Our aim was to identify, among 12 crystals that contain tantalum, a crystal with a maximum zone-centre phonon frequency without LO shift of 200.8 cm⁻¹ to within 20.0 cm⁻¹. Each candidate's maximum zone-centre phonon frequency without LO shift was calculated in turn with PET-OMAD-S in UPET. The mean nearest-neighbour distance of each candidate is known from earlier calculations and is listed in the table below.

| candidate | mean nearest-neighbour distance (Å) |
|---|---|
| LiTaSe3 (R-3c) | 2.513 |
| Ta3WN4 (P-3m1) | 2.196 |
| HfTiTaN3 (P-3m1) | 2.168 |
| TaNb4CN4 (Amm2) | 2.213 |
| K2TaVO6 (Fm-3m) | 2.070 |
| Ti3TaGe2 (I4mm) | 2.614 |
| HfTaVC3 (Imm2) | 2.166 |
| Ta2WN3 (P-62m) | 2.055 |
| TaNb4N5 (R-3m) | 2.178 |
| Ta2NbMoP4 (Pmm2) | 2.486 |
| TiTaNb2 (Heusler) | 2.819 |
| TaWC (P3m1) | 2.138 |

For crystals that contain tantalum, previous results indicate that the maximum zone-centre phonon frequency without LO shift tends to be lower where the mean nearest-neighbour distance is larger, and the choice of the next candidate followed this trend.

A first calculation, for LiTaSe3, yielded a maximum zone-centre phonon frequency without LO shift of 335.2 cm⁻¹. That was higher than wanted, so the search continued with Ti3TaGe2, which has a larger mean nearest-neighbour distance at 2.614 Å. Its result was 347.8 cm⁻¹. Contrary to the trend we had relied on, Ti3TaGe2 moved the result away from the target, which tells us that more than the mean nearest-neighbour distance is at work. We went on with the search. With the value above the target, we moved to TiTaNb2, whose mean nearest-neighbour distance of 2.819 Å is larger, and found 213.0 cm⁻¹. The target of 200.8 cm⁻¹ is therefore met by TiTaNb2, with a value of 213.0 cm⁻¹, and three runs were needed to find it.